# Finding the pressure that gives KLaZr2O6 (P4/mmm) the wanted volume per atom

At what pressure does the volume per atom of KLaZr2O6 (P4/mmm) come to 13.85 Å³ (within 0.04 Å³)? To find out, we ran PET-OMAD-S calculations in UPET. Runs can only be done at the following settings: 0, 2.5, 5 and 10 GPa.

Starting at 0 GPa, we get 14.07 Å³. Given that pressure lowers the volume per atom, and with the last value too high, the search moves on to 5 GPa. That run gives 13.67 Å³.

A linear estimate from the last two runs gives about 2.8 GPa. The nearest setting we can use is 2.5 GPa, and it gives 13.86 Å³. That lands within the tolerance, so we are done after three runs.